## Searching crystals of space group R-3m for a wanted c-axis lattice thermal conductivity at 300 K

Among 16 crystals of space group R-3m, we are looking for one whose c-axis lattice thermal conductivity at 300 K is 20.76 W/(m K), to within 4.00 W/(m K). Each candidate is calculated in turn with PBEsol in Quantum ESPRESSO. The mean atomic mass of the candidates is already available and is listed here.

| candidate | mean atomic mass (u) |
|---|---|
| LaOF | 57.97 |
| B6P | 13.69 |
| NaRhO2 | 39.47 |
| CaMgO2 | 24.10 |
| YCuO2 | 46.11 |
| Ca2PBr | 47.76 |
| Mg2SeS | 39.91 |
| Sr2IN | 79.04 |
| NaTlO2 | 64.84 |
| B4C3 | 11.32 |
| B6As | 19.97 |
| InAgO2 | 63.67 |
| MgCdSe2 | 73.66 |
| Li4NCl | 12.87 |
| AlCuO2 | 30.63 |
| AlIn3N4 | 53.43 |

Among crystals of space group R-3m, a higher mean atomic mass usually goes with a lower c-axis lattice thermal conductivity at 300 K, according to earlier results. This helps us decide which candidate to try next. We begin with B6As, which gives 112.02 W/(m K). We are too high, which points to a crystal with a higher mean atomic mass. With 57.97 u, LaOF fits, and it gives 4.65 W/(m K). Drawing a straight line through the last two results, we expect the target near a mean atomic mass of 52.27 u. The closest remaining candidate is AlIn3N4, at 53.43 u, which gives 5.31 W/(m K). The value lies below the target, so we turn to YCuO2, whose mean atomic mass of 46.11 u is lower. It comes out at 18.03 W/(m K). That makes this crystal the one we wanted, and the search is done.